At what pressure does Sb (R-3m) have a lattice parameter c of 10.30 Å, within 0.03 Å? MS2 runs in VASP 6.6.1 are used to find out. Runs are possible only at 0, 1.5, 3 and 6 GPa.

Starting at 0 GPa yields 10.91 Å.

Current value: too high. It is known that pressure usually shortens the lattice parameters. Accordingly, 3 GPa comes next and gives 10.62 Å.

A straight line through the last two runs reaches the target near 6.3 GPa. The nearest available setting is 6 GPa, which gives 10.29 Å.

Close enough to 10.30 Å. The search stops after three runs.